We look for an electronic permittivity of 7.133, within 0.100, among 9 crystals that contain oxygen. One crystal is calculated at a time. The method is HLE16, and the program is VASP 6.6.1. Geometries were taken from an HSE06 relaxation done beforehand.

The following values of the band gap were calculated earlier. There is one per candidate.

```
candidate    structure  band gap (eV)
Ca2ScTaO6        Fm-3m          3.297
Zn2SiSnO6           R3          3.576
BaSr2CaSb2O       I4mm          1.539
BaCaScTaO6       F-43m          3.244
BaPb3O4           I4mm          3.070
Zn2GeSnO6           R3          3.098
BaCa3Sb2O         I4mm          1.399
Li6PIO5          F-43m          6.664
BaSr3Sb2O         I4mm          1.553
```

Candidates are chosen with one trend in mind. In earlier results for crystals that contain oxygen, those with a larger band gap mostly show a lower electronic permittivity. For BaCa3Sb2O, the first candidate, the electronic permittivity is 7.490. The value is too high. The next crystal, BaSr3Sb2O, has a larger band gap of 1.553 eV. The result is 6.925. The last result is too low. A smaller band gap should help, so BaSr2CaSb2O (1.539 eV) is calculated. It gives 7.189. The search is complete after three runs. This crystal meets the target.